At what pressure does Ga4As3P (Pm) reach a lattice parameter b of 3.9248 Å, to within 0.0020 Å? Calculations with PBEsol in VASP can settle this. The settings available are 0, 0.5, 1, 1.5 and 2 GPa. No other values can be run.

The first run, at 0 GPa, gives 3.9502 Å. At this point the result is too high. The physics helps here: pressure usually shortens the lattice parameters. So 1 GPa is the sensible next step, and it returns 3.9326 Å. A linear estimate from the last two runs says about 1.44 GPa. So the next run is at 1.5 GPa, the nearest available, giving 3.9242 Å. The result is within the tolerance around the target, which ends the search after three runs.